Which of 8 crystals that contain sodium has a bulk modulus of 143.7 GPa, within 2.0 GPa? The bulk modulus is calculated with MACE-MPA-0 in MACE 0.3.16, one candidate at a time.

The candidates and their formation energies, as obtained in earlier calculations:

```
candidate	structure	formation energy (eV/atom)
Na6SiSe	P-6m2	-0.304
NaLi2TlTe3	P4/mmm	-0.556
KNaTaNbO6	R3	-2.685
Ba2NaCu2AgO4	P-1	-1.503
NaLaTi2O6	Pmm2	-3.194
Na5InSe4	P2_1/m	-1.004
Na2CdSiO4	C222_1	-2.160
K3NaTe2O6	P-3	-1.640
```

Among crystals that contain sodium, a higher formation energy has mostly gone with a lower bulk modulus in earlier results, and the search uses this.

First run: K3NaTe2O6, giving 26.6 GPa. Below the target. Next is KNaTaNbO6, whose formation energy is lower at -2.685 eV/atom, with a result of 64.8 GPa. Too low, so next comes a crystal with a lower formation energy: NaLaTi2O6, at -3.194 eV/atom. It gives 143.9 GPa. It meets the target 143.7 GPa, and the search ends with this crystal.